The aim is to find, among 10 crystals of space group Pmn2_1, one whose density of states near the Fermi level is 0.466 states/eV per atom within 0.010 states/eV per atom. Candidates are done one at a time, with LDA in SIESTA. The structures were relaxed with PBEsol before these calculations. The mean atomic mass of each candidate is already known:

| candidate | mean atomic mass (u) |
|---|---|
| Pd2SiGe | 78 |
| ZrTiSi2 | 49 |
| Al2CoCu | 44 |
| Pt2SiGe | 123 |
| MnCoB2 | 34 |
| SnGeSiC | 58 |
| ZrNiSi2 | 52 |
| ZrTiN | 51 |
| Ni2SiGe | 55 |
| NiPtSiGe | 89 |

Earlier results for crystals of space group Pmn2_1 show that a higher mean atomic mass mostly goes with a lower density of states near the Fermi level. This guides the choice among the candidates.

1. The search starts with NiPtSiGe, whose density of states near the Fermi level is 0.288 states/eV per atom.
2. This is below the target. A candidate with a lower mean atomic mass is needed, and ZrTiSi2 (49 u) is chosen. It gives 0.293 states/eV per atom.
3. The result lies below the target. Next is MnCoB2, with a lower mean atomic mass of 34 u. It gives 0.567 states/eV per atom.
4. Joining the last two results with a straight line gives a target mean atomic mass of about 40 u. Next is Al2CoCu, the closest left at 44 u. It gives 0.467 states/eV per atom.

This crystal matches the target. The search ends after four runs.